Selection of a crystal with a given substitution energy from point defects in crystals that contain tungsten

The question is which of 14 point defects in crystals that contain tungsten has a substitution energy of -1.6 eV, within 0.3 eV. The substitution energy is calculated for one candidate at a time with PBEsol in VASP.

For reference, change in volume per atom is listed below for all candidates, taken from calculations made earlier.

```
candidate  crystal structure                      defect  change in volume (%)
Ti2Al9W               P4/mmm  Ge-doped, cell of 24 atoms                   0.0
WMoSi4                    P2  Re-doped, cell of 36 atoms                  -0.1
RbKWCl6                F-43m   V-doped, cell of 36 atoms                   1.0
WMoC2                   Pmm2   B-doped, cell of 32 atoms                   0.6
Al5CoW2               P4/mmm  Cd-doped, cell of 32 atoms                   1.2
W                        bcc  Nb-doped, cell of 32 atoms                   0.3
WSiC2                   P3m1   N-doped, cell of 32 atoms                  -0.8
TaNbW2C4                P3m1  Bi-doped, cell of 32 atoms                   3.1
Hf3Al2WC2               P3m1   B-doped, cell of 32 atoms                   0.5
WMoO6                 P4/nmm  Nb-doped, cell of 32 atoms                   1.0
TaWMoN3                 P3m1  Bi-doped, cell of 24 atoms                   4.1
VWN2                    Pmm2  Sb-doped, cell of 32 atoms                   2.6
WN                   WC type   P-doped, cell of 36 atoms                   2.6
TaWN2                  P-6m2   C-doped, cell of 36 atoms                   0.2
```

Earlier results for point defects in crystals that contain tungsten show that those with a larger change in volume per atom mostly have a higher substitution energy. This was used to guide the choice of candidates.

The search is started with B-doped WMoC2. Its substitution energy is found to be 0.7 eV.

Too high a value is found, so the search moves to a smaller change in volume per atom. For N-doped WSiC2, with -0.8 %, -1.7 eV is obtained.

The search is complete at this point. The crystal sought is this one, found after two runs.